The task in this entry is to find, among 12 crystals that contain copper, one whose maximum zone-centre phonon frequency without LO shift is 229.4 cm⁻¹ within 7.0 cm⁻¹. Each candidate is calculated separately with PET-OMat-S in UPET 0.3.1.

For each candidate, the table gives its mean nearest-neighbour distance from earlier calculations.

```
candidate    structure  mean nearest-neighbour distance (Å)
NiCu2Sn           Amm2                                 2.60
AlCoCu            P3m1                                 2.49
CuAg3Pd2Sn2         Pm                                 2.81
CuAg3Pd2Sn2       Amm2                                 2.85
InCuSn2          P-3m1                                 2.78
Cs2MnCuI6        P-3m1                                 3.11
Ni2CuRu2          C2/m                                 2.52
Co5NiCu2        P4/mmm                                 2.47
Fe2CoCu           Pmmm                                 2.48
NiCu4Ag2          I4mm                                 2.54
NiCu2Ag           Pmm2                                 2.56
Cu6TeS5           P3m1                                 2.27
```

Among crystals that contain copper, a larger mean nearest-neighbour distance has mostly gone with a lower maximum zone-centre phonon frequency without LO shift in earlier results. I let this guide which candidate to try.

The first candidate is InCuSn2, and its maximum zone-centre phonon frequency without LO shift comes out as 153.9 cm⁻¹. To bring the value up I take AlCoCu, whose mean nearest-neighbour distance of 2.49 Å is smaller. It yields 316.9 cm⁻¹. From the last two results, a straight line points to a mean nearest-neighbour distance of about 2.65 Å. I take NiCu2Sn, whose mean nearest-neighbour distance of 2.60 Å is the closest remaining, and get 230.0 cm⁻¹. This crystal fits 229.4 cm⁻¹, and it ends the search after three runs.